For Si3Ge (Fmm2), we look for the biaxial strain in the (100) plane that gives a volume per atom of 23.581 Å³ (within 0.060 Å³). Calculations with GFN1-xTB in tblite will tell us. The available settings are -2, -1, 0, +1 and +2 %. No values in between can be computed here.

Run one, at +2 %, gives 24.371 Å³. We are too high at the moment. Recall that stretching a crystal usually gives it more volume. This points us to 0 %, which gives 23.703 Å³. The value improved but has not reached the target. We push on to -1 %. This gives 23.400 Å³. So the available settings are not fine enough. The target of 23.581 Å³ falls between the results for -1 % and 0 %, two neighbours, and both miss. The closer result is for 0 %: 23.703 Å³. A linear estimate places the target at about -0.4 %.